The task is to find, among 12 films with (110) faces, one whose ionisation energy is 2.89 eV, within 0.07 eV. I calculate candidates one by one with LAK in VASP. The geometries are those relaxed with PBEsol, a separate step with another method. Earlier calculations give the band gap for each candidate, listed below.

| candidate | crystal structure | film | band gap (eV) |
|---|---|---|---|
| B3AsP2(110) | – | 10 Å, As at the surface | 1.0 |
| BP(110) | zinc blende | 9.6 Å | 1.0 |
| LiI(110) | rock salt | 6.3 Å | 3.7 |
| Pb2SeS(110) | P4/mmm | 12.0 Å | 1.5 |
| Si4SbN3O2(110) | – | 9 Å, Sb at the surface | 0.8 |
| AlB2N3(110) | – | 8 Å, Al at the surface | 0.3 |
| GaSb(110) | zinc blende | 8.6 Å | 0.8 |
| InAs(110) | – | 9 Å, As at the surface | 1.4 |
| CdS(110) | – | 10 Å, S at the surface | 2.3 |
| BAs(110) | zinc blende | 10.1 Å | 0.8 |
| ZrSiO4(110) | I4_1/amd | 9.4 Å | 4.8 |
| Na2PS3(110) | C2/m | 16.7 Å | 3.5 |

For films with (110) faces, earlier results show the band gap and the ionisation energy mostly rising together. I use this to pick the next candidate. The first candidate is GaSb(110), with an ionisation energy of 4.66 eV. Too high, so I move to a smaller band gap. AlB2N3(110) has 0.3 eV and comes out at 2.85 eV. This meets the target 2.89 eV within the tolerance, and the search ends with this crystal.